Finding the biaxial strain in its plane that gives SnSe (single layer) a chosen film height

The question is this. At which biaxial strain in its plane does the film height of SnSe (single layer) reach 2.842 Å, within 0.004 Å? We answer it with calculations using SevenNet-0 in SevenNet 0.13.0. Only a fixed set of settings can be run: 0, +1.5, +3 and +6 %.

We start at 0 %. The result is 2.888 Å. The first setting tried was the outermost one available. The value it produced was too high. Only one direction is left open. The next run uses +3 % and returns 2.842 Å. That value is near enough to the target, so we stop after two runs.